Which of 13 films that contain oxygen has an ionisation energy of 5.16 eV, within 0.20 eV? Candidates are run in turn with HSE06@PBE in GPAW. The crystal structures were relaxed with r2SCAN beforehand.

The candidates and their band gaps, as obtained in earlier calculations, are listed here.

\begin{tabular}{lrrr}
\hline
candidate & crystal structure & film & band gap (eV) \\
\hline
Al4GeO8(001) & C2/m & 15.1 Å & 3.945 \\
KBrO3(11-20) & R3m & 5.9 Å & 6.062 \\
GeO2(0001) & P3\_221 & 5.7 Å & 3.954 \\
Ga2O3(001) & C2/m & 22.6 Å & 2.907 \\
CsO(010) & Immm & 6.4 Å & 2.571 \\
BaO(001) & rock salt & 8.2 Å & 3.252 \\
La2SO2(11-20) & P-3m1 & 4.0 Å & 3.915 \\
LiInO2(110) & I4\_1/amd & 6.1 Å & 3.116 \\
SrZrO3(001) & Pnma & 8.6 Å & 5.236 \\
Li2O(111) & antifluorite & 10.5 Å & 4.271 \\
Sr2HfSiO6(110) & Fm-3m & 10.9 Å & 2.903 \\
Ca4Bi2O(100) & I4/mmm & 9.4 Å & 0.650 \\
NaReO4(001) & I4\_1/a & 5.8 Å & 5.413 \\
\hline
\end{tabular}

Among films that contain oxygen, a larger band gap has mostly gone with a higher ionisation energy in earlier results, and the search uses this to choose the next candidate.

1. First candidate: NaReO4(001). Calculated ionisation energy: 9.21 eV.
2. The result is too high. CsO(010), with a smaller band gap (2.571 eV), follows and gives 3.57 eV.
3. Fitting a straight line to the last two results gives a band gap near 3.372 eV. BaO(001), with 3.252 eV, is closest among those left and returns 4.25 eV.
4. Linear estimate from the last two points: band gap about 4.163 eV. The closest remaining candidate is Li2O(111), at 4.271 eV, which yields 5.16 eV.

This is the crystal that was looked for, and the search ends.